Target: a maximum zone-centre phonon frequency without LO shift of 261.50 cm⁻¹, within 7.00 cm⁻¹. Candidates: 14 crystals of space group P4/mmm that contain copper. Method: PET-OMAD-S in UPET, one calculation per candidate. Earlier calculations already give the mean nearest-neighbour distance of each candidate:

```
candidate   mean nearest-neighbour distance (Å)
Al4CuRh                                    2.51
Mg3Cu2P2S                                  2.50
Sc2GaCu                                    2.83
ZnCuH2                                     1.90
Al3Cu2Ir                                   2.57
Ga2CuIr                                    2.60
Al4CuAg                                    2.52
AlCuRh2                                    2.55
Cs2CuAsBr6                                 2.84
NaCu4Se3                                   2.52
NiCu                                       2.46
CuMo                                       2.55
AlCuPt2                                    2.64
MgZn2Cu                                    2.60
```

Earlier results for crystals of space group P4/mmm that contain copper show that those with a larger mean nearest-neighbour distance mostly have a lower maximum zone-centre phonon frequency without LO shift, which helps guide the choice. We start with Al4CuAg. Its maximum zone-centre phonon frequency without LO shift comes out at 329.72 cm⁻¹. Too high, so the next pick has a larger mean nearest-neighbour distance. That is Al3Cu2Ir, at 2.57 Å, and it comes out at 380.19 cm⁻¹. Against the rule of thumb, Al3Cu2Ir took the result further from the target. Clearly mean nearest-neighbour distance is not the whole story, and we continue. Since the result exceeds the target, the next candidate has a larger mean nearest-neighbour distance. This is AlCuPt2 (2.64 Å), which gives 259.66 cm⁻¹. That matches 261.50 cm⁻¹ closely enough, so this crystal is the one.